The exercise asked which of 8 crystals that contain calcium had a Young's modulus of 80.0 GPa, within 3.0 GPa. The Young's modulus was calculated with PBEsol in SIESTA, one candidate at a time.

From earlier calculations, the formation energy was available for all candidates, as shown here.

| candidate | structure | formation energy (eV/atom) |
|---|---|---|
| Ca2LaTaO6 | C2/m | -3.33 |
| CaMg2Bi2 | P-3m1 | -0.57 |
| Ca6SiGeO2 | P4/mmm | -1.68 |
| Ca2TaAlO6 | Fm-3m | -3.25 |
| CaSn3Se4 | Pm-3m | -0.91 |
| CaAl2 | I4/mmm | -0.15 |
| CaZn2SbAs | P3m1 | -0.48 |
| CaMgCuS3 | P-62m | -1.12 |

Earlier data on crystals that contain calcium showed a higher formation energy mostly paired with a lower Young's modulus. The next candidate was chosen with this in mind.

We began with CaAl2 and obtained 47.7 GPa. Since the value was below the target, the search moved to a lower formation energy with CaZn2SbAs, at -0.48 eV/atom, which gave 79.8 GPa. The result was within the tolerance of the target, which identified this crystal as the one sought.